### Tuning the lattice parameter a of Pt2Si (P-62m) through the share of Si replaced by Ge

The aim of this part of the work was to locate the share of Si replaced by Ge for which the lattice parameter a of Pt2Si (P-62m) equals 6.527 Å within a tolerance of 0.010 Å. The calculations were carried out with PET-OMat-S in UPET 0.3.1. Since runs are possible only at 0, 33.3, 66.7 and 100 %, the answer is restricted to these values.

At 0 %, the initial run gives 6.492 Å. The opening run used an extreme setting and fell short of the target. This left settings on only one side to test, so 66.7 % was tried next and yielded 6.657 Å.

As the target is bracketed by 0 % and 66.7 %, we next calculated at 33.3 %, which lies between them, and found 6.561 Å. The search ended without a suitable setting. The results for the neighbouring settings 0 % and 33.3 % bracket the target of 6.527 Å, but neither lies within the tolerance. The closer of the two is 33.3 %, at 6.561 Å, and linear interpolation between them places the target at about 17 %.